For MgSiO3 (R-3), the pressure is changed until the band gap is 6.217 eV, within 0.030 eV. All runs are done with PBE in Quantum ESPRESSO 7.5. Only the values 0, 3, 6, 9 and 12 GPa can be sampled in the calculations.

At 0 GPa, the first run gives 5.836 eV. Run one used the outermost setting, and the value came out too low. The remaining settings are all on one side. The search moved to 3 GPa. This run gave 6.020 eV. From a straight line through the last two points, the target lies at about 6.2 GPa. The run at 6 GPa gives 6.201 eV. The value is within the tolerance. No further runs are needed. The search took three runs.

The following table gives all runs above, in the sequence in which they were made.

```
pressure (GPa),band gap (eV)
0,5.836
3,6.020
6,6.201
```